For NdNi3C (Pm-3m), at which pressure does the volume per atom come to 12.36 Å³ within 0.03 Å³? This is settled by SevenNet-l3i5 calculations in SevenNet. For reference, the available settings are 0, 1.5, 3, 4.5 and 6 GPa, and no others.

Starting at 0 GPa, the result is 12.90 Å³. Because pressure lowers the volume per atom, and the current value is too high, 1.5 GPa is the setting to try next. It gives 12.76 Å³. On a straight line through the last two results, the target would lie at about 5.8 GPa. The nearest setting to hand is 6 GPa. It gives 12.36 Å³. This meets the target of 12.36 Å³ to within the tolerance, and the search ends.

Summary of the runs, in chronological order:

```json
[
  {"pressure (GPa)": 0, "volume per atom (Å³)": 12.90},
  {"pressure (GPa)": 1.5, "volume per atom (Å³)": 12.76},
  {"pressure (GPa)": 6, "volume per atom (Å³)": 12.36}
]
```